## A search over the strain along [0001] under uniaxial stress for a desired uniaxial stress in MgZnO2 (P3m1)

Calculations with vdW-DF-C09 in SIESTA are used to find the strain along [0001] under uniaxial stress at which the uniaxial stress of MgZnO2 (P3m1) matches 1.34 GPa, with a tolerance of 0.20 GPa. Runs were possible at -3, -1.5, +1.5 and +3 % only, and the discussion below is confined to these settings.

As a starting point, the calculation at +3 % gives 2.92 GPa. At -1.5 %, the calculation gives -0.97 GPa. This setting was selected because the preceding value was too high and because more stretching needs more tensile stress. Linear estimation from the two latest runs suggests a setting of about +1.2 %. The nearest available choice, +1.5 %, is calculated next and yields 1.21 GPa. As this value is within the tolerance of the target, the search is concluded, having required three runs in total.